This search finds the pressure that gives NbN (rock salt) a density of 8.50 g/cm³, within 0.01 g/cm³. Each run is a PBEsol calculation in SIESTA 5.4.2. No setting other than 0, 1.5, 3 and 4.5 GPa can be run.

At 0 GPa, the first run yields 8.39 g/cm³. It is known that pressure raises the density. The value so far is too low, so the search continues with 1.5 GPa, which yields 8.43 g/cm³. By a linear estimate the target lies at about 4.1 GPa. The run at 4.5 GPa, the nearest setting, gives 8.50 g/cm³. This is within the tolerance, so the search ends.

All runs described above are listed below in the order they were made.

| pressure (GPa) | density (g/cm³) |
|---|---|
| 0 | 8.39 |
| 1.5 | 8.43 |
| 4.5 | 8.50 |